Runs with LDA in SIESTA 5.4.2 are used to find a crystal with a formation energy of −0.770 eV/atom, within 0.100 eV/atom. There are 12 crystals that contain sodium to choose from, and they are calculated one at a time.

The following table gives the mean nearest-neighbour distance of each candidate. The values come from earlier calculations.

\begin{tabular}{lr}
\hline
candidate & mean nearest-neighbour distance (Å) \\
\hline
CsNa2Sb (Heusler) & 3.4000 \\
Na2InPb (F-43m) & 3.2142 \\
NaTaO2 (P6\_3/mmc) & 2.1632 \\
Na2TaNbO6 (R-3) & 2.0389 \\
NaBi2 (cubic Laves) & 3.4652 \\
Na5LiTe6 (P-62m) & 3.0424 \\
NaTlF2 (R-3m) & 2.4070 \\
NaCuS (P4/nmm) & 2.5246 \\
Na3Sc3Ga2N6 (P-6) & 2.0078 \\
NaLi5Sb2 (P3m1) & 2.7201 \\
NaGaTe2 (I-42d) & 2.7178 \\
NaAgO (P4/mmm) & 2.1258 \\
\hline
\end{tabular}

Within crystals that contain sodium, the formation energy is mostly higher where the mean nearest-neighbour distance is larger. This rule from earlier results directs the search.

Candidate 1 is NaGaTe2, with a formation energy of −0.544 eV/atom. This result is too high. A crystal with a smaller mean nearest-neighbour distance is therefore next. This is NaCuS, with a mean nearest-neighbour distance of 2.5246 Å. It gives −0.813 eV/atom. The tolerance is met. The search ends after two runs.